Adjusting the biaxial strain in the (010) plane until ZrTi2N3 (C2/m) has the wanted volume per atom

I search for the biaxial strain in the (010) plane that gives ZrTi2N3 (C2/m) a volume per atom of 10.64 Å³, within 0.03 Å³. The runs use r2SCAN in VASP. The available runs cover -2.4, -1.2, 0, +1.2 and +2.4 %, with nothing in between.

I start at +2.4 % and get 10.80 Å³. The value so far is too high. Since stretching a crystal usually gives it more volume, I move to 0 %, which gives 10.46 Å³. From the last two runs, a linear estimate gives about +1.3 %. The nearest available setting is +1.2 %, and there I get 10.63 Å³. It falls within the tolerance, which ends the search after three runs.

The table below lists all the runs I describe above, in the order I ran them.

| strain (%) | volume per atom (Å³) |
|---|---|
| 2.4 | 10.80 |
| 0 | 10.46 |
| 1.2 | 10.63 |